## Density of states near the Fermi level of Ti4CdP4S (I4/mmm) as a function of pressure

This experiment determines, with PBE in Quantum ESPRESSO, the pressure at which Ti4CdP4S (I4/mmm) has a density of states near the Fermi level within 0.009 states/eV per atom of 0.641 states/eV per atom. The crystal structures had been relaxed beforehand with PBEsol. Only the settings 0, 4, 8 and 16 GPa are available for the calculations.

An initial run at 4 GPa returns 0.682 states/eV per atom. The result lies above the target. A single run cannot indicate the direction of change, so a second is made at 0 GPa, returning 0.754 states/eV per atom.

Estimate (straight line through the last two runs): about 6.3 GPa. Next run at 8 GPa, nearest available. Result: 0.635 states/eV per atom. With this result inside the tolerance, the search is concluded.